Locating a target formation energy among crystals of three elements

The search concerns 11 crystals of three elements, of which one with a formation energy of -1.01 eV/atom (within 0.05 eV/atom) is wanted. Each formation energy is calculated separately with LDA in SIESTA.

The mean nearest-neighbour distance of each candidate is known from earlier calculations and is listed below.

| candidate | structure | mean nearest-neighbour distance (Å) |
|---|---|---|
| CuPbSe2 | P4/mmm | 2.771 |
| TiPtS4 | P2/m | 2.397 |
| Mg3CdO4 | Cm | 2.050 |
| Co2NiS4 | spinel | 2.146 |
| MgPbSe2 | R3m | 2.651 |
| Cd3Te2S | Cm | 2.623 |
| Li2Ag4S3 | P-3m1 | 2.525 |
| Ge2Pb3C | I-4m2 | 2.546 |
| InAlN2 | Pmc2_1 | 1.944 |
| TiMoN | R3m | 2.059 |
| Na3LiO2 | R-3m | 1.942 |

For crystals of three elements, a larger mean nearest-neighbour distance has mostly been found together with a higher formation energy. The next candidate is chosen on this basis.

The first candidate is Cd3Te2S, for which a formation energy of -0.39 eV/atom is obtained. This is too high, so a crystal with a smaller mean nearest-neighbour distance is taken next: TiPtS4, with 2.397 Å. It gives -1.01 eV/atom. The target value of -1.01 eV/atom is reached with this crystal, after two runs in total.